We want to find the pressure at which CuSn (NiAs type) has a volume per atom of 18.358 Å³, give or take 0.100 Å³. To get there, we run SevenNet-0 in SevenNet. Keep in mind that the choices are 0, 3, 6 and 9 GPa. We can't do a run at any other setting.

Our first run is at 0 GPa, and it comes out at 19.367 Å³. The value so far is too high, and we know that pressure lowers the volume per atom. That points us to 3 GPa, which gives 18.656 Å³. We're getting closer, but we need to go further. At 6 GPa we get 18.069 Å³. At this point there's nothing left to try: 3 GPa and 6 GPa are neighbours, 18.358 Å³ lies between their results, and both are outside the tolerance. The nearer one is 6 GPa, giving 18.069 Å³. A linear estimate places the target at about 4.5 GPa.